You wanted to know what pressure brings the volume per atom of OsO2 (rutile) to 10.37 Å³, give or take 0.02 Å³. I ran PET-OMAD-S calculations in UPET to find out. The set-up only allows runs at 0, 2.5, 5 and 7.5 GPa, so I can't check any intermediate values.

I started at 0 GPa, which gave 10.51 Å³. Because pressure lowers the volume per atom, a value that is too high tells you which side of the range to search. I therefore went to 2.5 GPa and got 10.42 Å³. Drawing a straight line through the last two results gives about 3.9 GPa for the target. The closest setting I could use was 5 GPa, and there the result was 10.34 Å³. So the search ends without a match. The target, 10.37 Å³, falls between the results for the neighbouring settings 2.5 GPa and 5 GPa, and neither is within the tolerance. The closest result is 10.34 Å³, for 5 GPa. On a straight line between the two, the target would be met at about 4.1 GPa.